### A search among films with (11-20) faces for a wanted ionisation energy

The question is this. Which of 14 films with (11-20) faces has an ionisation energy of 5.970 eV, within 0.060 eV? The ionisation energy is calculated for one candidate at a time, with PBE in GPAW.

For each candidate, the band gap has already been calculated. We collect these values here.

```
candidate         crystal structure             film  band gap (eV)
SrCaTeS(11-20)                  R3m            8.8 Å            2.0
LiScS2(11-20)                  R-3m            7.4 Å            2.0
MgCd2SeS2(11-20)               P3m1            6.3 Å            2.0
In2CS(11-20)                    R3m            5.8 Å            0.4
ZnSiSb2(11-20)                 P3m1            4.3 Å            0.8
SiGe4Sn(11-20)                 P3m1  8.3 Å, H-capped            0.9
Al2InP3(11-20)                 P3m1            4.0 Å            2.2
AlN(11-20)                 wurtzite            9.4 Å            3.0
InAlSb2(11-20)                 P3m1            6.8 Å            0.5
ZnCd2SeS2(11-20)               P3m1            6.2 Å            1.8
Mg2SeS(11-20)                  P3m1           12.5 Å            3.0
Al4Bi2SbP(11-20)               P3m1           10.8 Å            0.8
BeSe(11-20)                wurtzite           11.0 Å            3.1
YAl3N4(11-20)                  P3m1            8.2 Å            2.1
```

Earlier results suggest a rule that holds for films with (11-20) faces. Where the band gap is larger, the ionisation energy is mostly higher as well. We follow this rule in choosing candidates. We begin with ZnSiSb2(11-20). The result is 5.075 eV. This is too low. The next candidate should have a larger band gap. We take SrCaTeS(11-20), with a band gap of 2.0 eV. It gives 4.392 eV. Against expectation, SrCaTeS(11-20) moved away from the target. The band gap is a useful guide, but not a complete one. We proceed. Since the result falls short of the target, the search turns to BeSe(11-20), whose band gap is larger, at 3.1 eV. Its result is 6.029 eV. With this result the target is met. The search ends here.